Picking a crystal with a given Debye temperature from crystals that contain phosphorus

Goal: among 10 crystals that contain phosphorus, find one whose Debye temperature is 224.64 K, allowing 8.00 K either way. We run MACE-MPA-0 in MACE for one candidate at a time. Here is the volume per atom of each candidate, taken from earlier calculations.

```
candidate   structure  volume per atom (Å³)
In3SbP2         I-4m2                29.559
ScNbP2         Pmc2_1                15.775
BP           wurtzite                11.786
In5As4P            Cm                29.017
Al2Ga3InP6         C2                21.785
Al4In2As5P         Cm                24.813
Y4PClO4          P2/m                17.114
MgCuP            Pnma                15.058
Ga6As4PN           Pm                20.966
Al6InSb5P2        R3m                27.699
```

To choose among the candidates, we lean on earlier results for crystals that contain phosphorus. In those, a larger volume per atom mostly came with a lower Debye temperature. The first candidate is Y4PClO4, and its Debye temperature comes out as 428.18 K. That is too high, so we pick a crystal with a larger volume per atom next: Al4In2As5P, whose volume per atom is 24.813 Å³. It gives 308.07 K. Too high, so the next candidate should have a larger volume per atom. We take Al6InSb5P2 (27.699 Å³) and get 269.88 K. That is too high. The next candidate, In5As4P, has a larger volume per atom (29.017 Å³) and gives 225.11 K. This is close enough to the target of 224.64 K, so the search ends with this crystal after four runs.